At which pressure does the mean nearest-neighbour distance of TiNb4C2N3 (R-3m) come to 2.173 Å, to within 0.001 Å? We answer this question with PBEsol calculations in SIESTA 5.4.2. Calculations are available only at the following settings: 0, 2.5, 5 and 7.5 GPa.

A first calculation at 0 GPa gives a value of 2.186 Å. As the value found so far is too high and pressure usually brings the atoms closer together, the search continues with 2.5 GPa. The result at this setting is 2.180 Å.

Drawing a straight line through the two most recent points, we expect the target at roughly 5.4 GPa. The closest setting we can use is 5 GPa. It gives 2.175 Å. The last step went in the right direction but not far enough, so we go further, to 7.5 GPa. This gives 2.170 Å. Between the neighbouring settings 5 GPa and 7.5 GPa the result passes through the target value 2.173 Å, but neither setting brings it within the tolerance. The best available choice is 5 GPa, which gives 2.175 Å. A linear estimate between the two results places the target near 6.0 GPa.